**Adjustment of the share of S replaced by Se for a chosen lattice parameter a of PbS (rock salt)**

To find the share of S replaced by Se that gives PbS (rock salt) a lattice parameter a of 6.000 Å within 0.010 Å, I ran a series of PET-OMat-S calculations with UPET 0.3.1. Only a fixed set of settings could be run, namely 0, 25, 50, 75 and 100 %.

At 50 %, the first calculation yielded 6.116 Å. Too high a value and no indication of direction led to a second run, at 100 %, which yielded 6.217 Å. Reversing direction, I calculated at 0 % and obtained 6.003 Å. This falls within the tolerance, and the search was complete.